**Locating a crystal with a specified maximum zone-centre phonon frequency without LO shift among crystals of space group P6/mmm**

This workflow searches 8 crystals of space group P6/mmm for a maximum zone-centre phonon frequency without LO shift of 438 cm⁻¹, accepting results within 20 cm⁻¹. Each candidate is calculated in turn with PBEsol in GPAW 26.7.0.

The bulk modulus of each candidate is known from earlier calculations and is listed below.

<table>
<tr><th>candidate</th><th>bulk modulus (GPa)</th></tr>
<tr><td>LaGa2</td><td>73</td></tr>
<tr><td>WO3</td><td>181</td></tr>
<tr><td>MgB2</td><td>153</td></tr>
<tr><td>HfB2</td><td>265</td></tr>
<tr><td>NbB2</td><td>303</td></tr>
<tr><td>BaSi2</td><td>56</td></tr>
<tr><td>AlB2</td><td>192</td></tr>
<tr><td>WB2</td><td>342</td></tr>
</table>

The choice of candidate is guided by earlier results for crystals of space group P6/mmm: in these, the bulk modulus and maximum zone-centre phonon frequency without LO shift mostly rise together, so a higher bulk modulus points to a higher maximum zone-centre phonon frequency without LO shift.

First, WB2 is calculated, giving 861 cm⁻¹.

Too high. The next choice is WO3, whose bulk modulus of 181 GPa is lower, and it yields 966 cm⁻¹.

This goes against expectation: WO3 brings the value further from the target, so factors other than the bulk modulus play a part. The search proceeds. Since the value is too high, BaSi2 is tried next because of its lower bulk modulus of 56 GPa. Its result is 433 cm⁻¹.

This is the crystal the search was looking for, so it ends here.